## Tuning the minimum direct gap of MgZnO2 (Pmmn) by strain along [001] under uniaxial stress

Using PBE in VASP, we search for the strain along [001] under uniaxial stress that gives MgZnO2 (Pmmn) a minimum direct gap of 2.031 eV, within 0.007 eV. Calculations were possible only at 0, +1.2, +2.4 and +3.6 %.

The search begins at +2.4 %, with a result of 1.944 eV. The value is below the target. With only one run we cannot tell which direction helps, so we try 0 % as well, which gives 2.031 eV. Since the result now agrees with the target within the tolerance, no further runs are needed.